Screening films with (100) faces for a target ionisation energy

Which of 11 films with (100) faces has an ionisation energy of 5.25 eV, within 0.10 eV? The ionisation energy is calculated with PBEsol in GPAW, one candidate at a time. Before these calculations, the structures had been relaxed with PBE. From earlier calculations we know the band gap of each candidate. These values are collected below.

| candidate | crystal structure | film | band gap (eV) |
|---|---|---|---|
| In2SeS(100) | Pmn2_1 | 8.2 Å | 1.260 |
| CsClO3(100) | Pmn2_1 | 13.1 Å | 5.244 |
| SiGeO4(100) | P-42_1m | 4.4 Å | 3.687 |
| NaZnSb(100) | – | 9 Å, Zn at the surface | 0.199 |
| Si2GeC(100) | Pmn2_1 | 6.7 Å | 0.550 |
| AlGaO3(100) | C2/m | 5.9 Å | 2.938 |
| MgTaNbO6(100) | P4_2nm | 7.2 Å | 2.552 |
| SnSiO4(100) | P2_1 | 9.3 Å | 2.461 |
| AgInTe2(100) | P-42_1m | 14.7 Å | 0.787 |
| AuPS4(100) | I-4 | 9.8 Å | 0.532 |
| GaAlN2(100) | Pmn2_1 | 9.5 Å | 2.334 |

Earlier results for films with (100) faces show that those with a larger band gap mostly have a higher ionisation energy. This guides the choice.

1. First, AlGaO3(100) is calculated. The result is 6.90 eV.
2. The value exceeds the target, which points to a crystal with a smaller band gap. In2SeS(100) has 1.260 eV, and its calculation gives 5.72 eV.
3. The linear estimate from the last two results is a band gap of about 0.592 eV. Of the crystals left, Si2GeC(100), at 0.550 eV, is nearest, and it gives 4.98 eV.
4. A linear estimate based on the last two results points to a band gap of about 0.809 eV. We take AgInTe2(100), whose band gap of 0.787 eV is closest among those left, and get 5.10 eV.

Across four runs, no crystal was found that meets the requirement. The reasoning is as follows: the rule and the results gathered so far point to a band gap between 0.787 eV and 1.260 eV, but none of the candidates still untried has a value in that window. The closest result was obtained for AgInTe2(100), namely 5.10 eV.